## Searching crystals of two elements for a chosen minimum direct gap

Which of 12 crystals of two elements has a minimum direct gap of 8.1 eV, within 0.1 eV? To find out, the minimum direct gap is calculated with r2SCAN+rVV10 in the unnamed plane-wave code, one candidate at a time. From earlier calculations, the volume per atom of each candidate is already known:

| candidate | structure | volume per atom (Å³) |
|---|---|---|
| HfSe2 | CdI2 type | 25.2 |
| Si4Ge | R3m | 20.5 |
| GeSe2 | P6_222 | 34.1 |
| GeTe | R3m | 27.1 |
| PbTe | Cmcm | 33.8 |
| TiO2 | P2_1/c | 9.6 |
| ZnS | wurtzite | 19.4 |
| InSe | P-6m2 | 29.4 |
| As2Te3 | C2/m | 29.2 |
| BeO | P4_2/mnm | 7.1 |
| HfS2 | CdI2 type | 22.4 |
| Tl2O | R-3m | 22.6 |

A pattern from earlier results for crystals of two elements helps here: those whose volume per atom is larger mostly have a minimum direct gap that is smaller. We begin with TiO2. Its minimum direct gap comes out as 2.7 eV. Since the result is too low, the search turns to BeO, whose volume per atom is smaller at 7.1 Å³. Its result is 8.1 eV. This crystal meets the target, and the search stops here.